## Tuning Y2BiO2 (I4/mmm) to a target mean nearest-neighbour distance by way of the biaxial strain in the (001) plane

For Y2BiO2 (I4/mmm), the biaxial strain in the (001) plane is varied until the mean nearest-neighbour distance is 2.486 Å within 0.001 Å. Each run is a PBEsol calculation in the unnamed code. We can run at -0.75, 0, +0.75 and +1.5 %, nothing in between.

The first run, at 0 %, gives 2.471 Å. Current result too low, and stretching a crystal usually moves its atoms apart, so the search moves to +0.75 %. Result: 2.479 Å. The last two runs give a linear estimate of about +1.41 %. Nearest available: +1.5 %, with 2.486 Å. The search ends with this run, as the result lies within the tolerance.